# Finding the share of K replaced by Li that gives KI (rock salt) a target volume per atom

At which share of K replaced by Li does the volume per atom of KI (rock salt) come to 39.65 Å³, within 0.80 Å³? To answer this, PBEsol calculations are run in Quantum ESPRESSO 7.5 at several settings. Runs are available only at the following settings: 0, 25, 50, 75 and 100 %.

Starting at 75 %, the calculation returns 31.18 Å³.

The value so far is too low, but one run gives no direction. A second run at 25 % gives 39.29 Å³.

That is close enough to the target of 39.65 Å³, and the search stops after two runs.